The question is which of 16 elemental crystals has a shear modulus of 54 GPa, within 2 GPa. The shear modulus is calculated with MACE-MPA-0 in MACE 0.3.16, one candidate at a time. Here are the mean nearest-neighbour distances of the candidates, taken from calculations done before:

| candidate | structure | mean nearest-neighbour distance (Å) |
|---|---|---|
| Sb | bcc | 3.2658 |
| Cu | fcc | 2.5738 |
| Ge | diamond | 2.4765 |
| Sn | Pm-3m | 3.0794 |
| Sn | fcc | 3.3870 |
| Sr | bcc | 4.1277 |
| Pt | fcc | 2.8119 |
| Sc | fcc | 3.2697 |
| Si | P6_3/mmc | 2.3678 |
| Zr | fcc | 3.2067 |
| Ge | R-3 | 2.5048 |
| Na | bcc | 3.6233 |
| C | P4_32_12 | 1.5490 |
| Zn | hcp | 2.6523 |
| Li | bcc | 2.9702 |
| Mg | fcc | 3.1878 |

A rule of thumb from earlier work on elemental crystals: where the mean nearest-neighbour distance is larger, the shear modulus is mostly lower. This guides the choice here.

Starting with Cu, the result is 46 GPa. That is too low, so the next candidate should have a smaller mean nearest-neighbour distance: Ge (R-3), with 2.5048 Å. It gives 31 GPa. With Ge (R-3) the value went the wrong way, which shows that the mean nearest-neighbour distance is not the only factor. To bring the value up, the next candidate needs a smaller mean nearest-neighbour distance. That is Si, with 2.3678 Å, which gives 53 GPa. So this crystal is the one, found after three runs.